Finding the share of I replaced by Cl that gives BaIF (P4/nmm) the wanted mean nearest-neighbour distance

We want to find the share of I replaced by Cl at which BaIF (P4/nmm) has a mean nearest-neighbour distance of 2.9426 Å, within 0.0080 Å. The runs are done with PBE in SIESTA. Keep in mind that calculations are available only at 0, 25, 50, 75 and 100 %, so the answer has to be one of these settings.

At 0 %, the first calculation yields 2.9980 Å. Result of the first run, at an extreme setting: too high. Settings on one side are therefore excluded, and 25 % is run next. It gives 2.9435 Å. This meets the target of 2.9426 Å within the tolerance, so no further runs are needed.